A search is made among 11 films with (100) faces that contain oxygen for an ionisation energy of 6.7 eV, within 0.1 eV. One candidate at a time is calculated, with PBEsol in VASP 6.6.1. Known mean nearest-neighbour distance of the candidates, from previous calculations:

| candidate | crystal structure | film | mean nearest-neighbour distance (Å) |
|---|---|---|---|
| SrZrO3(100) | Pnma | 8.7 Å | 2.11 |
| ZrHfO4(100) | Pmmn | 3.6 Å | 1.98 |
| HfGeO4(100) | Cmmm | 9.8 Å | 1.90 |
| Zn2AgBO4(100) | I-42m | 11.8 Å | 1.70 |
| Ca4P2O(100) | I4/mmm | 4.5 Å | 2.52 |
| Mg4ZnO5(100) | C2/m | 17.2 Å | 2.03 |
| GaInO3(100) | C2/m | 19.1 Å | 1.91 |
| LaCuSO(100) | P4/nmm | 3.9 Å | 2.26 |
| La2Zn2SbAsO2(100) | – | 8 Å, As at the surface | 2.39 |
| LaCuTeO(100) | P4/nmm | 4.1 Å | 2.36 |
| ZnO(100) | P4_2/mnm | 11.1 Å | 1.91 |

The choice was guided by earlier results for films with (100) faces that contain oxygen: where the mean nearest-neighbour distance is larger, the ionisation energy is mostly lower.

The first candidate is LaCuTeO(100), with an ionisation energy of 3.6 eV.

The result is too low, so a crystal with a smaller mean nearest-neighbour distance is taken next: HfGeO4(100), with 1.90 Å. It gives 7.7 eV.

A linear estimate from the last two results places the target near a mean nearest-neighbour distance of 2.01 Å. The closest remaining candidate, Mg4ZnO5(100) at 2.03 Å, gives 4.3 eV.

Below target, so the next candidate has a smaller mean nearest-neighbour distance: GaInO3(100) at 1.91 Å, giving 6.7 eV.

This crystal meets the target. The search was completed in four runs.